## Which share of Bi replaced by Sb brings GaInBiAs (R3m) to the wanted lattice parameter c

Here is how I looked for the share of Bi replaced by Sb that brings the lattice parameter c of GaInBiAs (R3m) to 21.000 Å, within 0.020 Å. All runs used LDA in CP2K 2026.2. Keep in mind that the calculations can only be done at 0, 25, 50, 75 and 100 %.

The run at 50 % came first, with 21.138 Å. Since the value was too high and a single run gives no direction, I tried 100 % next and got 20.988 Å. This lands close enough to the target of 21.000 Å, and the search ended after two runs. For exactly 21.000 Å, interpolating between the runs suggests roughly 96.0 %.